Using rVV10 in the unnamed code, the minimum direct gap was calculated for one candidate at a time, to find which of 14 crystals that contain tin reaches 0.81 eV, within 0.09 eV. For reference, here is the volume per atom of every candidate, taken from previous calculations.

```
candidate           volume per atom (Å³)
HfSnS4 (P-3m1)                     23.18
SnSeS (P3m1)                       25.29
Ca2GeSnF8 (P4mm)                   14.43
HfGe3Sn2O9 (P4mm)                  13.93
ZrSn3Se8 (P-3m1)                   26.84
Sc2SnTe4 (R-3m)                    31.71
Sr2HfSnO6 (P4/mmm)                 14.16
SnF4 (C2/c)                        11.98
BaSnBr4 (P4/nmm)                   33.13
GeSnTe2 (Pmn2_1)                   31.99
GeSnTeSe (Pm)                      29.59
Ba2TiSnO6 (P4/mmm)                 13.90
SnS (Cmcm)                         25.37
Si4Sn4Te9S3 (P1)                   31.95
```

The choice is guided by earlier results for crystals that contain tin. In these, crystals with a larger volume per atom mostly have a smaller minimum direct gap.

1. A first calculation for Sr2HfSnO6 yields a minimum direct gap of 2.66 eV.
2. Too high, so we looked for a larger volume per atom. The choice is ZrSn3Se8, whose volume per atom is 26.84 Å³, and the result is 0.68 eV.
3. Drawing a straight line through the two most recent results gives a volume per atom of roughly 26.01 Å³. Among those left, SnS (25.37 Å³) is nearest, and its result is 0.69 eV.
4. The result lies below the target. We therefore moved to a smaller volume per atom and tried HfSnS4 (23.18 Å³), which gives 1.38 eV.
5. The last two results, joined by a straight line, suggest a volume per atom of about 24.99 Å³. The nearest candidate still available is SnSeS at 25.29 Å³. It gives 0.72 eV.

This crystal meets the target of 0.81 eV and is the one we wanted. The search took five runs.